We seek the share of Sb replaced by As for which the mean nearest-neighbour distance of GaAlSb2 (R3m) equals 2.5103 Å within 0.0100 Å. The calculations are done with PET-MAD-S 1.6 using UPET. Calculations could be carried out at 0, 25, 50, 75 and 100 % and at no other settings.

We begin at 100 %. The result is 2.4565 Å.

Since the first setting lies at one end of the range, a result that is too low leaves only one side open. The search moves to 50 %. This run gives 2.5128 Å. The tolerance is met, and the search stops after two runs.